# Target mean nearest-neighbour distance in crystals that contain antimony: a candidate search

For 13 crystals that contain antimony, the aim is to find one with a mean nearest-neighbour distance of 2.56 Å (tolerance 0.04 Å). The mean nearest-neighbour distance was obtained one candidate at a time, using MACE-MPA-0+D3(BJ) in MACE 0.3.16.

Values of mean atomic mass are known in advance for all candidates and are shown below.

| candidate | structure | mean atomic mass (u) |
|---|---|---|
| AlGaIn8Sb10 | Cm | 111.6 |
| Hf2AlPt2Sb | I-42d | 149.3 |
| Na3Sb | P6_3/mmc | 47.7 |
| AlGa3In2Sb3As3 | Cm | 88.0 |
| BiSbO4 | Cmmm | 65.8 |
| Na2Sb2TeSe3 | Pm | 81.8 |
| BiSbS3 | R3m | 85.4 |
| Ca3SbN | Pm-3m | 51.2 |
| GaAlSb2 | R3m | 85.1 |
| NaNbSb2O6 | P4mm | 45.5 |
| NbSbO4 | Pnna | 46.4 |
| Li2TaSbO6 | R-3 | 41.3 |
| Na2BiSbO6 | R3 | 47.3 |

The choice was guided by a trend seen in earlier results for crystals that contain antimony: a higher mean atomic mass mostly comes with a larger mean nearest-neighbour distance.

A first calculation for Hf2AlPt2Sb yields 2.66 Å. Too high a value is obtained, so the search moves to a lower mean atomic mass. AlGaIn8Sb10, at 111.6 u, gives 2.75 Å. With AlGaIn8Sb10, the value moved away from the target, which the rule of thumb did not predict. Mean atomic mass therefore does not account for everything, and more candidates are tried. To bring the result down, AlGa3In2Sb3As3 was tried, having a lower mean atomic mass of 88.0 u. It gives 2.54 Å. This is therefore the crystal that was being looked for, with the target of 2.56 Å met within tolerance.